We search for the strain along [0001] under uniaxial stress that brings the uniaxial stress of MgZn2CdS4 (P3m1) to -2.64 GPa. The tolerance is 0.30 GPa. All runs use PBEsol in the unnamed code. Runs are possible only at -3, -1.5, +1.5 and +3 %.

A run at +3 % comes first. It gives 2.87 GPa. The current value is too high. The next setting follows from physics, because more stretching needs more tensile stress. We choose -1.5 %. It yields -1.36 GPa. A straight line through the last two runs reaches the target at about -2.9 %. The nearest available setting is -3 %. It gives -2.64 GPa. This falls within the tolerance of the target value, -2.64 GPa. The search ends after three runs.